### Screening of crystals that contain yttrium for a target transverse speed of sound

Among 11 crystals that contain yttrium, a crystal with a transverse speed of sound of 2.67 km/s (tolerance 0.10 km/s) was sought. Each candidate was calculated in turn with PBEsol in GPAW 26.7.0.

Known values of the mean atomic mass for the candidates are tabulated below.

| candidate | mean atomic mass (u) |
|---|---|
| YGa3 (Cu3Au type) | 74.52 |
| YTl3 (Cu3Au type) | 175.51 |
| Y4Cd3Hg (Im-3m) | 111.68 |
| Y3ScCu4 (Im-3m) | 70.73 |
| LaYCl6 (P-6) | 55.06 |
| YAl3 (Cu3Au type) | 42.46 |
| YVAl6 (I4mm) | 37.72 |
| YIn3 (Cu3Au type) | 108.34 |
| YB2 (P6/mmm) | 36.84 |
| YNi3 (Cu3Au type) | 66.25 |
| Rb2NaYCl6 (Fm-3m) | 49.55 |

Earlier results for crystals that contain yttrium showed that those with a higher mean atomic mass mostly had a lower transverse speed of sound. This trend was used to choose the next candidate.

Run one was done for Y3ScCu4 and gave 2.47 km/s.

To bring the value up, a lower mean atomic mass was needed. YNi3, at 66.25 u, was calculated and returned 2.71 km/s.

This crystal matched the requirement, and the search ended after two runs.